Which of 10 crystals of space group R-3m has a formation energy of -2.25 eV/atom, to within 0.09 eV/atom? We calculate the formation energy with PBE+U in VASP 6.6.1, one candidate at a time.

Before any calculation, we already know the mean atomic mass of each candidate, as listed below.

```
candidate    mean atomic mass (u)
Eu5W2B6                      91.7
Cs2SrMn2F8                   47.3
Eu2Ga2Co15                   69.9
Li2Ni3TeO8                   31.8
KLi6VO6                      16.3
Gd5Al9Ga6                    72.4
Gd2Fe17C3                    59.1
Li2Cr3BiO8                   36.2
Cs2Ni3AgF12                  43.2
Li2Mn3NiO8                   26.1
```

To choose the next candidate, we use a trend seen in earlier results for crystals of space group R-3m: where the mean atomic mass is higher, the formation energy is mostly higher as well.

The first candidate is Li2Cr3BiO8, and its formation energy comes out as -2.15 eV/atom. Since we are above the target, we choose a crystal with a lower mean atomic mass. Li2Ni3TeO8, at 31.8 u, gives -1.55 eV/atom. The value for Li2Ni3TeO8 lies further from the target, which the rule of thumb did not predict. So the mean atomic mass is not all that matters, and we go on. Since we are above the target, we choose a crystal with a lower mean atomic mass. KLi6VO6, at 16.3 u, gives -2.21 eV/atom. This is the crystal we were looking for, and the search ends here after three runs.